For Ti7C3N4 (I4mm), the goal is a volume per atom of 10.318 Å³ within 0.020 Å³, and PET-OMat-S calculations in UPET 0.3.1 are used to find the biaxial strain in the (001) plane that achieves it. Because the runs could be performed only at 0, +1, +2 and +3 %, the search for the wanted value is restricted to these settings.

A first calculation at +2 % gives 10.158 Å³. The value so far was too low. Because stretching a crystal usually gives it more volume, the next run used +3 %, which gave 10.310 Å³. That is close enough to the target of 10.318 Å³, and the search is complete after two runs.